This report tracks a search: we vary the thickness of a film with (10-10) faces for ZnSe (wurtzite) until its minimum direct gap reaches 2.80 eV within 0.03 eV, calculating with r2SCAN in GPAW. We restrict the search to 3.5, 7, 10.5 and 14 Å, since the setup allows runs at these settings only.

The first run, at 7 Å, gives 2.39 eV. Since the value is too low and one point gives no direction, we make a second run at 10.5 Å. It yields 2.25 eV. The direction is wrong, so the next run is at 3.5 Å, on the opposite side. It yields 2.81 eV. That meets the tolerance, and the search for 2.80 eV ends here.

The table below lists all runs described above, in the order in which we made them.

| thickness (Å) | minimum direct gap (eV) |
|---|---|
| 7 | 2.39 |
| 10.5 | 2.25 |
| 3.5 | 2.81 |